Which biaxial strain in the (110) plane puts the mean nearest-neighbour distance of BaFe2AsP (I4mm) at 2.4226 Å, within 0.0020 Å? Calculations with PBEsol in GPAW settle it. Runs are only available at -3, -1.5, 0, +1.5 and +3 %.

The first run, at 0 %, gives 2.4379 Å. The value is too high, and since stretching a crystal usually moves its atoms apart, the next run uses -3 %. It gives 2.4049 Å. The last two runs, joined by a straight line, put the target near -1.4 %. The closest available, -1.5 %, gives 2.4214 Å. That is within the tolerance, so the search stops here.